The aim is the pressure that brings the density of AuPd2 (Cmcm) to 14.10 g/cm³, within 0.03 g/cm³. Calculations with optB88-vdW in SIESTA answer this. Calculations are available only at 0, 2, 4 and 8 GPa.

The first run, at 0 GPa, gives 13.94 g/cm³. Because pressure raises the density, a value that is too low calls for 4 GPa. This gives 14.28 g/cm³. A linear estimate from the last two runs puts the target at about 1.9 GPa. The nearest setting available is 2 GPa, which gives 14.12 g/cm³. This is within tolerance of the target, and the search ends.